We seek the pressure at which the lattice parameter a of Na3CuI4 (R-3m) reaches 4.39 Å within 0.01 Å, using calculations with PBE in the unnamed plane-wave code. Computations were restricted to 0, 0.5, 1, 1.5 and 2 GPa.

Starting at 0 GPa, the result is 4.43 Å. Because pressure usually shortens the lattice parameters, a value that is too high calls for 1 GPa. This gives 4.36 Å. A straight line through the last two runs reaches the target at about 0.57 GPa. The nearest available setting, 0.5 GPa, gives 4.39 Å. This lies within tolerance, so the search stops after three runs.